### A search over strain along [010] under uniaxial stress for a chosen minimum direct gap of Ge2SiN4 (Pm)

The aim was to find the strain along [010] under uniaxial stress at which the minimum direct gap of Ge2SiN4 (Pm) reached 3.259 eV, within 0.003 eV. This was done with PBE+D3(BJ) calculations in CP2K 2026.2. The structures used here had previously been relaxed with LDA. Only the settings -1, 0, +1 and +2 % were available for the runs.

The search began at +1 %, which gave 3.214 eV.

The value lay below the target, but one run did not indicate the direction of change. A second run at −1 % gave 3.265 eV.

With the target between the results at −1 % and +1 %, the next run was placed at 0 % and gave 3.249 eV.

Although the target of 3.259 eV fell between the results for the neighbouring settings −1 % and 0 %, both missed it by more than the tolerance. The best of them was −1 %, which gave 3.265 eV. A linear estimate put the target at about −0.6 %.